## Looking through films with (101) faces for the right electron affinity

The task is to find which of 9 films with (101) faces has an electron affinity of 4.66 eV, within 0.10 eV. We shall calculate the electron affinity with PBEsol in VASP, taking one candidate after another.

The table below lists the band gap of each candidate, taken from earlier calculations.

| candidate | crystal structure | film | band gap (eV) |
|---|---|---|---|
| SrAlGaSe4(101) | P4/nbm | 9.6 Å | 1.91 |
| BaZn2AsP(101) | – | 8 Å, P at the surface | 0.68 |
| MgF2(101) | rutile | 12.8 Å | 6.07 |
| Ba3Lu2O6(101) | I4/mmm | 8.4 Å | 2.72 |
| NaMgAs(101) | P4/nmm | 11.2 Å | 0.49 |
| Bi2SO2(101) | I4/mmm | 10.9 Å | 1.64 |
| Ca4SiGe(101) | P4/mmm | 12.3 Å | 0.64 |
| LaSbTe(101) | P4/nmm | 7.9 Å | 0.24 |
| BaSrCl4(101) | P4/mmm | 8.2 Å | 5.18 |

We can use earlier results for films with (101) faces here: those with a larger band gap mostly have a smaller electron affinity, so this guides the choice.

Our first calculation is for Ca4SiGe(101), and it gives 2.23 eV.

The result is below the target, so the next candidate should have a smaller band gap. We choose LaSbTe(101), with 0.24 eV, and get 4.72 eV.

We have found it: LaSbTe(101) gives 4.72 eV after two runs.